This search looked for a crystal among 9 crystals of space group I-4 that contain tellurium whose minimum direct gap was 0.80 eV to within 0.03 eV. Each candidate was calculated separately with PBEsol in VASP. The table below gives the known mean atomic mass of each candidate.

| candidate | mean atomic mass (u) |
|---|---|
| CdAg2SiTe4 | 108 |
| Ga2CdTe4 | 109 |
| InCu2BTe4 | 95 |
| In2HgTe4 | 134 |
| MgAg2SiTe4 | 97 |
| BeTeO4 | 33 |
| Ga2HgTe4 | 121 |
| Al2HgTe4 | 109 |
| Cd4HgTe5 | 129 |

The choice was guided by earlier results for crystals of space group I-4 that contain tellurium: in most of them, a higher mean atomic mass came with a smaller minimum direct gap.

1. The first candidate was CdAg2SiTe4, with a minimum direct gap of 0.54 eV.
2. The result was below the target, so the next candidate had a lower mean atomic mass. This was MgAg2SiTe4 (97 u), which gave 0.82 eV.

With a result within the tolerance around the target of 0.80 eV, this crystal was taken as the match after two runs.